## Identifying a candidate with the required effective electron mass among crystals of space group C2

Using SIESTA 5.4.2 with PBEsol, the effective electron mass is calculated for candidates from 12 crystals of space group C2, one at a time, until one reaches 0.791 mₑ within 0.060 mₑ. Prior to these calculations, all structures had been relaxed using PBE.

The candidates and their band gap, as obtained in earlier calculations, are tabulated below.

| candidate | band gap (eV) |
|---|---|
| MgHfSi2O7 | 4.716 |
| Si4GeC3O16 | 5.046 |
| TaNbAg2O6 | 1.493 |
| Al2Cu2TeSe3 | 0.926 |
| CdSi2SnO7 | 2.441 |
| Mg2SiSnN4 | 2.149 |
| LuScSi2O7 | 4.527 |
| Si4Ge3CO16 | 4.202 |
| Si3SnO8 | 3.376 |
| Mg2SiSnP4 | 1.550 |
| Mg2SiSnAs4 | 0.823 |
| Zr6SiGeO16 | 3.862 |

Previous results show a tendency, within crystals of space group C2, for a larger band gap to go with a larger effective electron mass. This informs the order in which candidates are examined.

First to be calculated is TaNbAg2O6, with an effective electron mass of 0.721 mₑ. With the value below the target, a candidate with a larger band gap is needed, and Mg2SiSnP4 (1.550 eV) gives 0.357 mₑ. The rule of thumb fails for Mg2SiSnP4, whose result lies further from the target, so the band gap cannot be all that matters. The search continues from here. With the value below the target, a candidate with a larger band gap is needed, and CdSi2SnO7 (2.441 eV) gives 0.351 mₑ. CdSi2SnO7 does not follow the expected trend: its result is further from the target. The band gap alone is therefore not a reliable guide, and the search carries on. With the value below the target, a candidate with a larger band gap is needed, and Si3SnO8 (3.376 eV) gives 0.833 mₑ. Si3SnO8 meets the target with 0.833 mₑ, after four runs.